The aim here is to find the strain along [111] under uniaxial stress at which the band gap of BaTe (rock salt) reaches 1.37 eV, within 0.01 eV. The calculations use PBE+D3(BJ) in Quantum ESPRESSO. Calculations were possible only at -4.5, -3, -1.5 and 0 %.

At 0 %, the first calculation gives 1.53 eV.

With the first run at an extreme setting and its value too high, every remaining setting lies on one side of it. Of these, we take -1.5 % next, and it gives 1.48 eV.

A straight line through the last two runs reaches the target at about -4.8 %. The nearest available setting is -4.5 %, which gives 1.36 eV.

That is close enough to the target of 1.37 eV, and the search stops after three runs.